In this example we wanted to know at which biaxial strain in the (100) plane the band gap of Li3PO4 (Pmn2_1) reached 6.177 eV, within 0.010 eV. We answered this with TPSS calculations in VASP. All structures had been relaxed with PBE before we ran the calculations described here. We could only run calculations at -1.5, -0.75, 0, +0.75 and +1.5 %, so we limited the search to these settings.

At 0 %, the first calculation gave 6.129 eV. That was too low. To learn which way the value changed, we ran a second calculation at +1.5 %, which gave 6.014 eV. A straight line through the last two runs reached the target at about −0.63 %. The nearest setting available was −0.75 %, which gave 6.177 eV. That was close enough, and the search ended here.